Among 12 crystals that contain phosphorus, the one sought has a mean nearest-neighbour distance of 1.950 Å, allowing 0.010 Å. Its mean nearest-neighbour distance is obtained candidate by candidate with PBEsol in Quantum ESPRESSO 7.5. The mean atomic mass of each candidate is already known:

| candidate | mean atomic mass (u) |
|---|---|
| GaAlP2 (Pmc2_1) | 39.66 |
| AlBP2 (Pmn2_1) | 24.93 |
| In2PN (P-4m2) | 68.66 |
| Ga3In2As3P2 (Cm) | 72.55 |
| Ga2In4Sb3P3 (Cm) | 88.08 |
| AlGaIn2P4 (P3m1) | 56.28 |
| Al5BP3N3 (Cm) | 23.39 |
| VMnP2 (Pmn2_1) | 41.96 |
| AlGa2InAs3P (Pm) | 67.12 |
| Mn2CoNiP2 (Pmn2_1) | 48.24 |
| Si3P4 (P-43m) | 29.74 |
| Al2PN (P-3m1) | 24.74 |

For crystals that contain phosphorus, earlier results show that the mean nearest-neighbour distance is mostly larger where the mean atomic mass is higher. This rule guides which candidate comes next.

Starting with GaAlP2 gives 2.358 Å. Since the result exceeds the target, Al5BP3N3 follows, its mean atomic mass being lower at 23.39 u. The result is 1.947 Å. This is the crystal the search was looking for, found after two runs.